# Search over strain along [110] under uniaxial stress for a given minimum optical phonon frequency of TiAl (P4/mmm)

The aim of this series of runs is to find the strain along [110] under uniaxial stress at which the minimum optical phonon frequency of TiAl (P4/mmm) reaches 271.89 cm⁻¹, within 0.50 cm⁻¹. Each run is a PBEsol calculation in VASP. The settings available for runs are 0, +0.75, +1.5 and +2.25 %, and each run uses exactly one of them.

Starting at +0.75 %, the value obtained is 268.45 cm⁻¹. Being too low, this first value calls for a second run to find the direction. At +1.5 % the result is 265.03 cm⁻¹. From a straight line through the previous two points, the target should lie at about 0.00 %. The run at 0 %, the closest setting available, returns 271.60 cm⁻¹. With this the search was complete, since the result is within the tolerance.